## Searching among crystals that contain oxygen for a given density

Among 12 crystals that contain oxygen, we look for one whose density is 5.205 g/cm³, to within 0.200 g/cm³. Each candidate is calculated in turn with PET-MAD-S 1.6, using UPET 0.3.1.

The table below gives the mean atomic mass of each candidate, which is known beforehand.

```
candidate,structure,mean atomic mass (u)
TiNbPb2O6,Pmm2,65.12
ScGaO3,R3c,32.54
PbO2,rutile,79.73
ScTaO4,P2/c,48.32
SiO2,P6_3/mmc,20.03
LaFeAsO,P4/nmm,71.42
YScO3,P3m1,36.37
Ta2O5,I4/mmm,63.13
ZrHfTa2O8,Pm,63.30
Zr2SiGeO8,I-4,34.26
Sn2OF2,P4_2/nmc,58.28
Zr2TiGeO8,I-4,35.91
```

For crystals that contain oxygen, previous results indicate that the mean atomic mass and the density tend to rise together, those with a higher mean atomic mass mostly having a higher density. We use this to pick candidates.

1. We begin with LaFeAsO and obtain 6.983 g/cm³.
2. Too high. Following the rule of thumb, we choose Sn2OF2, whose mean atomic mass of 58.28 u is lower, and find 5.622 g/cm³.
3. By a linear estimate the target should lie at a mean atomic mass of about 54.25 u. No remaining candidate is closer than ScTaO4, at 48.32 u, and its result is 6.901 g/cm³.
4. Contrary to the rule of thumb, ScTaO4 lies further from the target. Evidently the mean atomic mass is not the whole story, and we continue. To bring the value down, we move to a lower mean atomic mass and take ScGaO3, at 32.54 u. The calculation gives 5.074 g/cm³.

The result meets the target of 5.205 g/cm³ within the tolerance, and this crystal is the one sought.